This section describes how I searched 10 crystals that contain lithium for a volume per atom of 13.4 Å³ (within 0.5 Å³), computing the volume per atom for each candidate in turn with MACE-MPA-0 in MACE 0.3.16. Each candidate's mean atomic mass is known in advance, as shown in the table below.

```
candidate      structure  mean atomic mass (u)
Li2Ni3SbO8          R-3m                  31.4
NaLiLa2Ti4O12         P1                  34.6
Li4GaIn2As          C2/m                  50.3
LiZnSn2            P-3m1                  77.4
Li4ClF3            Pm-3m                  15.0
Li8SeS3            Pm-3m                  19.2
NaLi7B4O10            P1                  12.5
Li2Al3AgO6          C2/m                  24.9
Li2PdO2             C2/m                  30.5
LiLaAg4Ge4          P4mm                  86.8
```

Earlier results for crystals that contain lithium show that those with a higher mean atomic mass mostly have a larger volume per atom. I used this to guide the choice of the next candidate.

For the first candidate, Li2Ni3SbO8, the calculation gives 10.4 Å³. To raise the result, I turned to Li4GaIn2As, which has a higher mean atomic mass of 50.3 u. Its result is 17.9 Å³. A straight line through the last two results puts the target at a mean atomic mass of about 39.0 u. Of the remaining candidates, NaLiLa2Ti4O12 comes nearest (34.6 u), and it gives 11.8 Å³. I stopped the search at this point. The results and the search rule put the wanted mean atomic mass between 34.6 u and 50.3 u, but no untried candidate lies in this interval. Of the crystals I computed, NaLiLa2Ti4O12 came closest, at 11.8 Å³.